There are 13 crystals of space group C2/m to choose from. We look for one with a mean nearest-neighbour distance of 3.040 Å, within 0.040 Å, calculating one candidate at a time with r2SCAN in VASP. The following table gives the known mean atomic mass of each candidate.

```json
[
  {"candidate": "HfMoN2O2", "mean atomic mass (u)": 55.7},
  {"candidate": "Mg2GeSnO6", "mean atomic mass (u)": 33.6},
  {"candidate": "Mg2HgC3N6", "mean atomic mass (u)": 30.8},
  {"candidate": "Pb2SO5", "mean atomic mass (u)": 65.8},
  {"candidate": "TiSiO4", "mean atomic mass (u)": 23.3},
  {"candidate": "TiAl6Ni", "mean atomic mass (u)": 33.6},
  {"candidate": "Cs3Mg3Br7Cl2", "mean atomic mass (u)": 73.5},
  {"candidate": "Zr3CN2", "mean atomic mass (u)": 52.3},
  {"candidate": "BiS2", "mean atomic mass (u)": 91.0},
  {"candidate": "GaIn2Te3", "mean atomic mass (u)": 113.7},
  {"candidate": "Zn13Fe", "mean atomic mass (u)": 64.7},
  {"candidate": "CaFeClO2", "mean atomic mass (u)": 32.7},
  {"candidate": "Zn2Pb3Te4Se", "mean atomic mass (u)": 134.2}
]
```

The choice is guided by a trend seen in earlier results for crystals of space group C2/m. In these, the mean nearest-neighbour distance is mostly larger where the mean atomic mass is higher.

A first calculation for TiSiO4 gives a mean nearest-neighbour distance of 1.806 Å.

The result falls short of the target. We therefore turn to GaIn2Te3, whose mean atomic mass of 113.7 u is higher. Its value is 3.030 Å.

This meets the target of 3.040 Å within the tolerance. The crystal sought has been found after two runs.